# Share of Te replaced by S needed for a given density of ZnTe (zinc blende)

The question is at which share of Te replaced by S the density of ZnTe (zinc blende) reaches 5.2 g/cm³, within 0.1 g/cm³. Calculations with PBE in the unnamed plane-wave code answer it. Runs are available only at 0, 25, 50, 75 and 100 %.

Starting at 100 %, the calculation gives 4.0 g/cm³.

The starting setting was the most extreme one available. Its value fell short of the target. Settings on the far side do not exist, so the search moved the other way. With 75 %, the value is 4.5 g/cm³.

A straight line through the last two results meets the target near 40 %. The run at 50 % gives 4.9 g/cm³.

The last two runs, joined by a straight line, point to about 31 %. The next run is at 25 %, the nearest setting. It gives 5.2 g/cm³.

No further runs are needed. The tolerance is met.